This search looks for the biaxial strain in the (001) plane at which Si (diamond) has a band gap of 0.321 eV, within 0.020 eV. Each run uses LDA (VWN) in FLEUR MaX-R8.1. The structures used here come from an earlier relaxation with PBEsol. Runs are available only at 0, +1, +2 and +3 %.

At 0 %, the first run gives 0.484 eV.

The starting setting was the most extreme one available. Its value exceeded the target. Settings on the far side do not exist, so the search moved the other way. With +1 %, the value is 0.315 eV. No further runs are needed. The tolerance is met.